**Finding a target elastic constant C11 among crystals of four elements**

Among 9 crystals of four elements, one is sought whose elastic constant C11 lies within 8.00 GPa of 80.15 GPa. Candidates are calculated one after the other, using SevenNet-l3i5 in SevenNet 0.13.0.

Earlier calculations give the mean nearest-neighbour distance of each candidate. They are listed below.

```json
[
  {"candidate": "Al2GaInP4", "structure": "P3m1", "mean nearest-neighbour distance (Å)": 2.41},
  {"candidate": "Nb2AlCo7Mo3", "structure": "R3m", "mean nearest-neighbour distance (Å)": 2.47},
  {"candidate": "CaLiAlAu", "structure": "F-43m", "mean nearest-neighbour distance (Å)": 2.91},
  {"candidate": "MgBeSi2As4", "structure": "I-4", "mean nearest-neighbour distance (Å)": 2.36},
  {"candidate": "CoNiRu2Si8", "structure": "R3m", "mean nearest-neighbour distance (Å)": 2.35},
  {"candidate": "CaSc2TiO6", "structure": "R3", "mean nearest-neighbour distance (Å)": 2.03},
  {"candidate": "ZnHg4Te4Se", "structure": "I-4", "mean nearest-neighbour distance (Å)": 2.71},
  {"candidate": "BaSrNF", "structure": "R3m", "mean nearest-neighbour distance (Å)": 2.70},
  {"candidate": "AlGaInP3", "structure": "P3m1", "mean nearest-neighbour distance (Å)": 2.40}
]
```

Earlier results for crystals of four elements show that a larger mean nearest-neighbour distance mostly goes with a lower elastic constant C11. This guides the choice of candidates.

The first run is for Nb2AlCo7Mo3. Its elastic constant C11 is 369.75 GPa. This is too high. A crystal with a larger mean nearest-neighbour distance is next: CaLiAlAu, with 2.91 Å. It gives 64.90 GPa. Below the target. The search turns to ZnHg4Te4Se, whose mean nearest-neighbour distance is 2.71 Å, a smaller value. Its result is 51.36 GPa. The result for ZnHg4Te4Se moved away from the target, against the rule of thumb. The mean nearest-neighbour distance is not all that counts. To raise the result, a crystal with a smaller mean nearest-neighbour distance is chosen, namely BaSrNF at 2.70 Å, and it yields 85.08 GPa. The crystal meets the target. No further candidates are needed.